The goal is the strain along [100] under uniaxial stress at which SrEuVO4 (I4mm) has a transverse strain of -0.258 %, to within 0.050 %. Runs use PBEsol in VASP 6.6.1. Settings available for runs: -2, -1, +1 and +2 %. Intermediate values are not covered.

A first run at +2 % yields -0.492 %. The current result is too low, and a crystal that is stretched in one direction usually shrinks across it. The search therefore moves to +1 % and obtains -0.249 %. This matches the target of -0.258 % within tolerance. The search stops after two runs.